Finding the biaxial strain in the (0001) plane that gives GeBi3SbTe7 (P3m1) a chosen minimum direct gap

At which biaxial strain in the (0001) plane does the minimum direct gap of GeBi3SbTe7 (P3m1) reach 0.39 eV, within 0.01 eV? Calculations with rVV10 in Quantum ESPRESSO 7.5 answer this. Calculations can be run only at the settings -2.25, -1.5, -0.75 and 0 %, so the answer has to be taken from among these values.

At 0 %, the first run yields 0.30 eV. A result below the target from the first run, made at an extreme setting, leaves only one side of the range to explore. The search therefore moves to -1.5 %, where the value is 0.38 eV. This is close enough to the target to fall within the tolerance, and the search finishes with two runs.